**The thickness of a film with (110) faces that gives BN (zinc blende) a chosen ionisation energy**

Here, LDA calculations in VASP 6.6.1 locate the thickness of a film with (110) faces that gives BN (zinc blende) an ionisation energy of 6.92 eV to within 0.01 eV. Runs are possible at 5.1, 9, 12.8 and 16.7 Å only.

At 16.7 Å, the first calculation gives 6.95 eV. The first result, from a setting at the end of the range, lies above the target. The remaining settings all lie on one side, and the search picks 12.8 Å from them. This run returns 6.92 eV. The value falls within the tolerance of the target, which ends the search.